**Search over share of P replaced by As for a given lattice parameter c of Al2Ga2P3N (Pm)**

For Al2Ga2P3N (Pm), the share of P replaced by As is varied until the lattice parameter c is within 0.01 Å of 6.43 Å. The runs use PET-MAD-S 1.6 in UPET 0.3.1. The available settings are limited to 0, 33.3, 66.7 and 100 %.

The initial run is at 66.7 %. It gives 6.54 Å. Since the result is too high and the direction of change is unknown from one point, a run at 0 % is added. It yields 6.41 Å.

With the target bracketed by 0 % and 66.7 %, the next setting is 33.3 %. The result is 6.47 Å. The target of 6.43 Å lies between the results for the neighbouring settings 0 % and 33.3 %. Neither result is within the tolerance, so the search ends without a match. The closest is 0 % at 6.41 Å, and linear interpolation places the target near 11 %.